## Target estimated Vickers hardness: a search through crystals that contain gallium

Calculations with GFN1-xTB in tblite were run on 12 crystals that contain gallium, one at a time, to find one whose estimated Vickers hardness reached 5.9 GPa within 0.1 GPa. Earlier calculations had given the bulk modulus for every candidate. These values are listed below.

| candidate | structure | bulk modulus (GPa) |
|---|---|---|
| Ga3InAs2P2 | Pm | 66.32 |
| Al3Ga3AsP5 | Cm | 63.06 |
| Al10GaInAs12 | Amm2 | 66.09 |
| Al2GaAs3 | Cc | 63.51 |
| Al3Ga2InAs5P | Cm | 64.06 |
| Al3Ga2InP6 | Cm | 70.47 |
| Al2Ga4SbAs5 | P3m1 | 59.17 |
| Al3Ga4As7 | P1 | 60.90 |
| AlGa3SbAs2P | Cm | 60.96 |
| Al6GaBP8 | P1 | 74.29 |
| Al2GaIn3P6 | P3m1 | 69.14 |
| Al3Ga3AsP5 | P1 | 63.47 |

Previous results for crystals that contain gallium had shown that the estimated Vickers hardness was mostly higher where the bulk modulus was higher. This was used to pick candidates.

Run 1 was on Al3Ga4As7. The estimated Vickers hardness came to 4.4 GPa.

Too low, so a crystal with a higher bulk modulus was taken next: Al2GaIn3P6 (bulk modulus 69.14 GPa). It gave 4.5 GPa.

Below target, so the search went to Al6GaBP8, whose bulk modulus of 74.29 GPa is higher. Result: 5.9 GPa.

Its result lay within the tolerance, so this was the crystal looked for. The search ended after three runs.